**Biaxial strain in the (11-20) plane needed for a given minimum direct gap in Rb5CuSe3 (P-62m)**

At what biaxial strain in the (11-20) plane is the minimum direct gap of Rb5CuSe3 (P-62m) equal to 0.402 eV, within 0.006 eV? PBE calculations in the unnamed plane-wave code give the answer. The available settings are 0, +1, +2 and +3 %, and no others can be run.

The search starts at 0 %, with a result of 0.435 eV. Starting at the extreme setting left a value that is too high. Every remaining setting lies on one side. The next run uses +1 % and gives 0.399 eV. Close enough to the target. Search finished after two runs. Interpolation puts the exact value of 0.402 eV at about +0.92 %.